### The density of crystals of the CsCl type: locating a target value

Exercise: which of 12 crystals of the CsCl type has a density of 14.6 g/cm³, within 0.4 g/cm³? The density is calculated with rev-vdW-DF2 in VASP 6.6.1, one candidate at a time.

The mean atomic mass of each candidate is already known. It is listed below.

```
candidate  mean atomic mass (u)
BeCo                         34
VCo                          55
AlCo                         43
MgAg                         66
TaW                         182
YIn                         102
AlPt                        111
InBr                         97
AlIr                        110
HfCo                        119
RhW                         143
ZnCu                         64
```

Among crystals of the CsCl type, a higher mean atomic mass mostly goes with a higher density. This is known from earlier results, and it guides our choice.

The search begins with ZnCu, which gives 8.4 g/cm³.

The result lies below the target. So we turn to HfCo, which has a higher mean atomic mass of 119 u. Its value is 12.9 g/cm³.

Draw a straight line through the last two points. It meets the target near a mean atomic mass of 140 u. The closest remaining candidate is RhW (143 u). The result is 15.7 g/cm³.

Summary of the search. Lower bound on the mean atomic mass: 119 u. Upper bound: 143 u. Both bounds follow from the results so far and the search rule. Untried candidates in this range: none. Closest result: RhW, with 15.7 g/cm³.